Using PET-OMAD-S in UPET 0.3.1, we look for the pressure at which the lattice parameter a of Cu6Pt (R-3m) equals 2.5819 Å to within 0.0020 Å. Keep in mind that calculations are available only at 0, 2.5, 5 and 10 GPa, so the answer has to be one of these settings.

The first run, at 0 GPa, gives 2.6054 Å.

So far the result is too high. Recall that pressure usually shortens the lattice parameters. Following that, we try 2.5 GPa next and obtain 2.5936 Å.

The linear estimate through the last two runs is about 5.0 GPa. At 5 GPa, the nearest setting available, the result is 2.5825 Å.

That is within the tolerance, which ends the search after three runs.